### Tuning the maximum atomic spin moment of Fe3Ni (Cu3Au type) by biaxial strain in the (111) plane

The aim is to find the biaxial strain in the (111) plane at which Fe3Ni (Cu3Au type) has a maximum atomic spin moment of 1.624 μB, to within 0.020 μB. Calculations were carried out with PBEsol in VASP 6.6.1. Calculations are available only at -3.6, -2.4, -1.2 and 0 %.

The search begins at 0 %, where the result is 1.860 μB. With the first run at the outermost setting and its value too high, only settings on the opposite side are left to consider. The next run, at -1.2 %, gives 1.729 μB. A linear estimate from the last two results places the target near -2.2 %, so the next run is made at -2.4 %, yielding 1.635 μB. This value meets the target within the tolerance, and the search is therefore complete.